This exercise finds the strain along [100] under uniaxial stress giving Hf2GeSnO8 (Immm) a volume per atom of 11.682 Å³, within 0.009 Å³. All runs are SevenNet-l3i5+D3(BJ) calculations in SevenNet. The choice of settings is limited to -2.4, -1.2, 0, +1.2 and +2.4 %.

Starting at -1.2 % gives 11.730 Å³.

The value so far is too high. Since stretching a crystal usually gives it more volume, the next run uses -2.4 %. It gives 11.681 Å³.

The value is close enough to the target, so the search ends after two runs.